### Target volume per atom of Ta2W2Mo3 (C2/m) and the biaxial strain in the (001) plane that yields it

Using LAMMPS 22 Jul 2025 with EAM, we locate the biaxial strain in the (001) plane at which Ta2W2Mo3 (C2/m) reaches a volume per atom of 16.16 Å³ to within 0.02 Å³. The available settings are limited to -2.4, -1.6, -0.8 and 0 %.

Our starting point is −2.4 %, with a result of 15.88 Å³. So far the result is too low. From physics, stretching a crystal usually gives it more volume. This points to −1.6 %, and the run gives 16.01 Å³. From a straight line through the two most recent runs, the target lies at roughly −0.68 %. At −0.8 %, the closest available setting, we find 16.15 Å³. This lies within the tolerance of the target, and the search ends here.